For CuBSe2 (I-42d), the biaxial strain in the (001) plane is varied until the band gap is 1.566 eV within 0.006 eV. All runs use r2SCAN+D3(BJ) in the unnamed plane-wave code. Runs are possible only at the following settings: 0, +0.5, +1 and +1.5 %.

The first run, at 0 %, gives 1.683 eV. The result of the first run, made at an end of the range, is too high. Only settings on one side are left, and +1 % comes next, giving 1.603 eV. The last two runs, joined by a straight line, put the target at about +1.46 %. The run at +1.5 %, nearest available, gives 1.568 eV. This meets the target within the tolerance. The search ends after three runs.